This search determines the share of Zr replaced by Ta that brings the density of states near the Fermi level of Zr5Te4 (I4/m) to 0.544 states/eV per atom (tolerance 0.005 states/eV per atom). Each run is a PBEsol calculation in the unnamed plane-wave code. Runs are available only at 0, 4, 6.67 and 10 %.

We begin at 0 % and obtain 0.647 states/eV per atom. With the first run at an end of the range and its result too high, the remaining candidates lie on one side. 6.67 % is run next and gives 0.582 states/eV per atom. A straight line through the last two runs reaches the target at about 10.6 %. The nearest available setting, 10 %, gives 0.542 states/eV per atom. This meets the target of 0.544 states/eV per atom within the allowed deviation. No further runs are needed.

For reference, the runs are listed below in the order performed.

| share replaced (%) | DOS within 0.4 eV of the Fermi level (states/eV per atom) |
|---|---|
| 0 | 0.647 |
| 6.67 | 0.582 |
| 10 | 0.542 |